### Which of the crystals of three elements has the wanted band gap

Candidates: 10 crystals of three elements. Wanted: a band gap of 7.4 eV, tolerance 0.2 eV. The band gap is computed candidate by candidate with HSE06 in the unnamed code. Structures come from an earlier relaxation with PBE.

Known mean atomic mass of each candidate:

<table>
<tr><th>candidate</th><th>mean atomic mass (u)</th></tr>
<tr><td>Sc4GaN5 (C2/m)</td><td>31.96</td></tr>
<tr><td>LuB3O6 (C2)</td><td>30.34</td></tr>
<tr><td>ZnCdAs4 (F222)</td><td>79.58</td></tr>
<tr><td>TiCoAs (half-Heusler)</td><td>60.57</td></tr>
<tr><td>PbTiO3 (P4mm)</td><td>60.61</td></tr>
<tr><td>Tl3AsSe3 (R3m)</td><td>132.14</td></tr>
<tr><td>Si5GeC4 (I-4)</td><td>26.11</td></tr>
<tr><td>YGa2N3 (Cmcm)</td><td>45.06</td></tr>
<tr><td>SrCaSi (Pnma)</td><td>51.93</td></tr>
<tr><td>AlHO2 (Pnma)</td><td>15.00</td></tr>
</table>

Earlier results for crystals of three elements show a trend. Those with a higher mean atomic mass mostly have a smaller band gap. This guides the choice of the next candidate.

1. First: PbTiO3. Result: 3.3 eV.
2. The value is too low, so the search moves to a lower mean atomic mass. AlHO2 has 15.00 u, and its result is 7.4 eV.

This crystal fits. The search is complete after two runs.